Calculations with PBEsol in VASP are used to answer one question: at which biaxial strain in the (0001) plane does MgMn6Sn6 (P6/mmm) reach a volume per atom of 16.466 Å³, within 0.020 Å³? Runs can only be made at -1.5, -1, -0.5 and 0 %.

The first run, at 0 %, gives 16.844 Å³.
Here the result is too high. Since stretching a crystal usually gives it more volume, we can tell where to look rather than guess. The next run uses -1 %, and it yields 16.591 Å³.
From the last two points, a straight line predicts the target at roughly -1.49 %. At -1.5 %, the nearest available setting, we get 16.464 Å³.
We are now within the tolerance, and the search is complete.